This search finds the biaxial strain in the (001) plane that brings the density of Ge3Sn5O8 (P4mm) to 5.79 g/cm³, with a tolerance of 0.01 g/cm³. All runs were done with rev-vdW-DF2 in VASP. Only the settings -0.75, 0, +0.75 and +1.5 % can be used here, so any value in between has to be judged from these runs.

A first calculation at 0 % returns 5.89 g/cm³. At this point the result is too high. It is known that stretching a crystal usually lowers its density. Following that, the next run uses +1.5 %, and the value there is 5.79 g/cm³. This is acceptably close to the target of 5.79 g/cm³, so the search is complete.